The target is a band gap of 1.73 eV for BP (zinc blende), with a tolerance of 0.01 eV, and the setting to be varied is the strain along [001] under uniaxial stress. The calculations are done with G0W0@PBE in VASP 6.6.1. Before these calculations, the structures were relaxed with a different method, PBEsol. Only the settings 0, +0.8, +1.6 and +2.4 % are available for the runs.

Starting at 0 %, the calculation returns 1.92 eV. The search began at one of the two extreme settings, and the value obtained there was too high. This leaves only the settings on a single side as options, and +1.6 % was run next. It gave 1.80 eV.

A straight line through the last two results reaches the target at about +2.53 %. The nearest available setting is +2.4 %, which gives 1.73 eV. This is close enough to the target to end the search, which took three runs in total.